**CoN (zinc blende): finding the strain along [111] under uniaxial stress that gives a wanted volume per atom**

At what strain along [111] under uniaxial stress does the volume per atom of CoN (zinc blende) reach 9.590 Å³, within 0.004 Å³? Calculations with PBE in CP2K were used to find out. Bear in mind that we can only look at -3.6, -2.4, -1.2 and 0 %, since those are the settings for which runs can be done here.

The search begins at 0 %, which gives 9.648 Å³.
The value so far is too high. Since stretching a crystal usually gives it more volume, the next setting to try is -1.2 %, which gives 9.620 Å³.
From the last two runs, a linear estimate places the target at about -2.5 %. At -2.4 %, the closest available setting, the result is 9.591 Å³.
At -2.4 % the result is 9.591 Å³, close enough to 9.590 Å³. The search took three runs.

The table below lists every run described above, in the order in which they were made.

| strain (%) | volume per atom (Å³) |
|---|---|
| 0 | 9.648 |
| -1.2 | 9.620 |
| -2.4 | 9.591 |